# On the biaxial strain in the (0001) plane required for a given density of NiBr2 (R-3m)

For NiBr2 (R-3m), the biaxial strain in the (0001) plane is sought at which the density comes to 5.244 g/cm³, within 0.008 g/cm³. Each run is a calculation with vdW-DF-C09 in SIESTA 5.4.2. The set of settings at which calculations were possible is limited to 0, +0.8, +1.6 and +2.4 %.

At 0 %, the initial run yields 5.407 g/cm³. The search has so far produced a value that is too high. As stretching a crystal usually lowers its density, the next run is made at +0.8 %, which returns 5.351 g/cm³.

A linear estimate from the last two runs places the target near +2.33 %. The closest setting that can be used is +2.4 %, and there the value is 5.248 g/cm³. With this result inside the tolerance, the search is complete after three runs.

For reference, the table below lists every run discussed so far, arranged in the order of execution.

| strain (%) | density (g/cm³) |
|---|---|
| 0 | 5.407 |
| 0.8 | 5.351 |
| 2.4 | 5.248 |